### AlPt (P2_13): adjusting pressure to reach a set density

The density of AlPt (P2_13) should come to 12.86 g/cm³, within 0.02 g/cm³. The pressure that achieves this is sought with r2SCAN in GPAW. Runs are possible only at 0, 2, 4 and 8 GPa.

The first run, at 2 GPa, gives 12.75 g/cm³. So far the result is too low, and pressure raises the density. That points to 8 GPa, which gives 13.10 g/cm³. By a linear estimate, the target lies near 3.9 GPa. The next run uses the nearest setting, 4 GPa, and returns 12.87 g/cm³. Close enough to 12.86 g/cm³. The search stops after three runs.